The question here is which biaxial strain in the (111) plane brings the in-plane stress of SiGe7 (P-43m) to 1.178 GPa within 0.200 GPa, and we address it with PET-OMAD-S in UPET. Runs were possible at -1.6, -0.8, +0.8 and +1.6 % and at no other settings, which limits the question to these points.

Starting at -0.8 %, the calculation returns -1.233 GPa. The value so far was too low. Because more stretching needs more tensile stress, the next run used +0.8 %, which gave 1.199 GPa. This meets the target of 1.178 GPa within the tolerance, and the search stops.